## Finding the biaxial strain in the (100) plane at which In2CdSe4 (I-4) reaches a chosen mean nearest-neighbour distance

The aim here is to find the biaxial strain in the (100) plane at which the mean nearest-neighbour distance of In2CdSe4 (I-4) reaches 2.6473 Å, within 0.0005 Å. This is done with calculations using PBE in Quantum ESPRESSO. Only a fixed set of settings is available for the runs, namely 0, +1.2, +2.4 and +3.6 %.

The search starts at 0 %, where the result is 2.6439 Å.

At this stage the value is too low. Since stretching a crystal usually moves its atoms apart, the search moved to +1.2 %, and the calculation there gave 2.6474 Å.

The result is within the tolerance, so the search is complete after two runs.